Picking, from crystals of space group P-3m1 that contain selenium, a crystal with a chosen maximum zone-centre phonon frequency without LO shift

The task is to find, among 11 crystals of space group P-3m1 that contain selenium, a crystal whose maximum zone-centre phonon frequency without LO shift is 323.2 cm⁻¹ within 7.0 cm⁻¹. Each candidate is computed in turn with r2SCAN in VASP 6.6.1.

For each candidate, the volume per atom from earlier calculations is listed here.

| candidate | volume per atom (Å³) |
|---|---|
| MgSn2Se2S | 24.318 |
| Pb3SeS2 | 27.571 |
| Sn3SeS2 | 25.405 |
| Sn3Te2Se | 30.402 |
| Sn2PbSe3 | 27.958 |
| Sc2GaInSe6 | 26.096 |
| AlAuSe2 | 20.150 |
| Ca2MgSe3 | 24.205 |
| Ge3SeS2 | 20.441 |
| Gd2SeO2 | 18.040 |
| MgPb2Se2S | 25.499 |

Here we rely on earlier results for crystals of space group P-3m1 that contain selenium, in which a larger volume per atom mostly goes together with a lower maximum zone-centre phonon frequency without LO shift. The first candidate is Pb3SeS2, whose maximum zone-centre phonon frequency without LO shift comes out as 231.4 cm⁻¹. Too low, then. Next is Ca2MgSe3, whose volume per atom of 24.205 Å³ is smaller, and it yields 290.1 cm⁻¹. As the value falls short of the target, the next candidate should have a smaller volume per atom. This is Ge3SeS2, at 20.441 Å³, which gives 252.2 cm⁻¹. The value for Ge3SeS2 went the wrong way, which shows that volume per atom alone does not decide the outcome. We go on. To bring the value up, the next candidate has a smaller volume per atom: Gd2SeO2 (18.040 Å³). It returns 439.9 cm⁻¹. From a linear estimate, the target corresponds to a volume per atom near 19.533 Å³. The closest remaining crystal is AlAuSe2, at 20.150 Å³, and its result is 320.6 cm⁻¹. That result matches the target of 323.2 cm⁻¹, and the search stops after five runs.